Among 14 crystals that contain strontium, one is sought whose formation energy lies within 0.100 eV/atom of -0.723 eV/atom. The formation energy is obtained candidate by candidate from PBE calculations in GPAW 26.7.0.

The table below lists the mean nearest-neighbour distance for each candidate, taken from earlier calculations.

| candidate | structure | mean nearest-neighbour distance (Å) |
|---|---|---|
| BaSrTiSnO6 | I-4 | 2.154 |
| SrAlP | P4/nmm | 2.528 |
| RbSrLaMoO6 | F-43m | 2.202 |
| SrLaCoO4 | Cmcm | 2.101 |
| Sr2TiSnO6 | I4/m | 2.117 |
| SrLuAl4Ge4 | P2/m | 2.649 |
| SrGe2 | I4/mmm | 2.605 |
| SrSnS3 | P6_3/mmc | 2.730 |
| Ba3Sr2Bi3 | P-4m2 | 3.596 |
| BaSrTi2O6 | Pmm2 | 2.081 |
| Sr2ClF3 | R3m | 2.530 |
| SrCaCu2Se4 | P4/mmm | 2.642 |
| BaSrNb2O6 | P4/mmm | 2.203 |
| SrMoO4 | I4_1/a | 1.918 |

In earlier results for crystals that contain strontium, those with a larger mean nearest-neighbour distance have mostly shown a higher formation energy. The search makes use of this.

The search begins with SrLaCoO4, which gives -2.366 eV/atom.

With the result below the target, SrSnS3 follows, having a mean nearest-neighbour distance of 2.730 Å, which is larger. Its result is -0.897 eV/atom.

The value lies below the target, so Ba3Sr2Bi3, whose mean nearest-neighbour distance of 3.596 Å is larger, is calculated next, giving -0.664 eV/atom.

With the target of -0.723 eV/atom met within the tolerance, the search ends here, after three runs, with this crystal.